# Search over strain along [0001] under uniaxial stress for a set density of ScInN2 (R-3m)

At what strain along [0001] under uniaxial stress does the density of ScInN2 (R-3m) reach 6.52 g/cm³, within 0.01 g/cm³? To be settled by PET-MAD-S 1.6 calculations in UPET. Calculations are limited to the settings -0.75, 0, +0.75 and +1.5 %.

Run 1, at 0 %, gives 6.55 g/cm³. +1.5 % next, because the value is too high and stretching a crystal usually lowers its density. Result: 6.49 g/cm³. A straight line through the last two runs reaches the target at about +0.75 %. Nearest available setting is +0.75 %, which gives 6.52 g/cm³. Inside the tolerance, so search finished. Total: three runs.